# Locating the share of Si replaced by In at which SiGe (wurtzite) reaches the wanted lattice parameter c

Goal: find the share of Si replaced by In at which the lattice parameter c of SiGe (wurtzite) reaches 6.52 Å, within 0.02 Å. We run LDA calculations in VASP. The only settings we can calculate are 0, 5.56, 12.5 and 25 %.

Starting point 5.56 %. Result: 6.43 Å. That is too low, and one run does not show which way to go. A second run at 0 % gives 6.40 Å. Drawing a straight line through the last two points puts the target near 22.2 %. At 25 %, the nearest option, we obtain 6.74 Å. The target lies between the results at 5.56 % and 25 %, so we run next at 12.5 %, between them. It gives 6.53 Å. The result falls within the tolerance, and the search ends.